Finding the share of Te replaced by Se at which BeCu2GeTe4 (I-4) reached the longitudinal speed of sound we wanted

What we set out to find was the share of Te replaced by Se that brought the longitudinal speed of sound of BeCu2GeTe4 (I-4) to 4.485 km/s within 0.020 km/s, using PBEsol calculations in the unnamed plane-wave code. Only the settings 0, 25, 50 and 75 % are admissible for the calculations.

To begin with we ran at 0 %, and the result was 4.040 km/s. That first run, at the outermost setting, gave a value that was too low. Nothing lay past it, so we went the other way to 50 %, and the result was 4.292 km/s. The linear estimate from the last two runs put the target at about 88 %, so we went to 75 %, the nearest available setting. That gave 4.481 km/s. So we had hit the target within the tolerance and stopped.